**Reaching a target shortest interatomic distance in HfO2 (fluorite) by varying the shear strain ε_xy**

This study searches for the shear strain ε_xy that brings the shortest interatomic distance of HfO2 (fluorite) to 2.157 Å, to within 0.001 Å, using LDA calculations in the unnamed code. Only the settings 0, +0.57, +0.86, +1.14, +1.43, +1.71 and +2 % were available for the runs.

A first calculation at 0 % returns 2.166 Å. The opening run sat at one end of the available settings, and the value it produced was too high. The remaining candidates all lie on one side, so +0.86 % comes next. Its result is 2.157 Å. The result lies within the tolerance, and the search is complete after two runs.